Workflow record: minimum direct gap of Mg3HgSe2S2 (P3m1) controlled by thickness of a film with (11-20) faces

The question was which thickness of a film with (11-20) faces gave Mg3HgSe2S2 (P3m1) a minimum direct gap of 2.484 eV, within 0.010 eV. It was answered with calculations using r2SCAN in GPAW. Only the settings 4.1, 6.2, 8.3 and 10.4 Å were available for the runs.

A first calculation was made at 4.1 Å. The result was 2.994 eV. A value that was too high came from the first run, which had used the setting at the end of the range. The search therefore continued with 8.3 Å on the only side left, and this run gave 2.488 eV. This met the tolerance, and no further runs were needed. In total, two runs were made.